### A target band gap among crystals that contain cadmium

We search 10 crystals that contain cadmium for a band gap of 2.5 eV, within 0.1 eV, calculating one candidate at a time with r2SCAN in VASP. The geometries were taken from an earlier relaxation with PBEsol, a method different from the one used here.

The following list gives the known mean atomic mass for all candidates.

| candidate | structure | mean atomic mass (u) |
|---|---|---|
| CdRuP2 | R3m | 69 |
| Mg2Cd2TeSeS2 | Pm | 68 |
| Mg4ZnCdO6 | P1 | 31 |
| Zn3CdO4 | P3m1 | 47 |
| MgCdF4 | P4/mmm | 35 |
| HgCdTe2 | I-42d | 142 |
| Cd4TeS3 | P-43m | 84 |
| Zn3CdSe4 | P3m1 | 78 |
| CdCuO2 | P-4m2 | 52 |
| LiCd7 | P-6m2 | 99 |

To decide which candidate to try, we rely on earlier results for crystals that contain cadmium, in which those with a higher mean atomic mass mostly have a smaller band gap.

The search starts with LiCd7, for which the result is 0.0 eV. As this falls short, the next choice is Zn3CdO4, whose mean atomic mass of 47 u is lower, and its result is 0.5 eV. That is too low, so the next candidate should have a lower mean atomic mass: Mg4ZnCdO6, with 31 u, which gives 2.5 eV. The search is thus finished after three runs, since this crystal is the one we set out to find.